## The electronic permittivity across crystals that contain caesium and the choice of a candidate

Which of 12 crystals that contain caesium has an electronic permittivity of 2.42, to within 0.08? To answer this, the electronic permittivity is calculated candidate by candidate with PBEsol, using Quantum ESPRESSO 7.5.

Earlier calculations provide the minimum direct gap for every candidate, and these values are collected in the table below.

| candidate | minimum direct gap (eV) |
|---|---|
| CsRbCl2 (P-3m1) | 4.90 |
| Cs2TeBr6 (Fm-3m) | 2.18 |
| CsKF2 (P4/mmm) | 5.19 |
| Cs2SrV4O12 (P4/mmm) | 2.62 |
| Cs2IF (P4/mbm) | 3.16 |
| Cs2BrCl (Heusler) | 4.83 |
| CsKSiF6 (F-43m) | 7.16 |
| Cs3BrCl2 (P-3m1) | 4.56 |
| Cs2HgS (Heusler) | 1.88 |
| CsKSnF6 (P3m1) | 5.48 |
| Cs2YAgCl6 (Fm-3m) | 4.05 |
| CsKHCl (P4mm) | 3.20 |

Among crystals that contain caesium, a larger minimum direct gap has in earlier results mostly gone together with a lower electronic permittivity. The search uses this to decide which candidate to try. The calculation for Cs2SrV4O12, the first candidate, yields 3.33. This is too high, so the next candidate should have a larger minimum direct gap. We choose Cs2YAgCl6, whose minimum direct gap is 4.05 eV, and obtain 3.32. Since the result lies above the target, we turn to a crystal with a larger minimum direct gap, namely CsKF2 at 5.19 eV. It gives 2.24. The straight line through the last two results hits the target near 5.00 eV in minimum direct gap. Of the crystals left, CsRbCl2 is nearest, with 4.90 eV. It comes out at 2.47. This crystal thus meets the target within the tolerance, which concludes the search after four runs.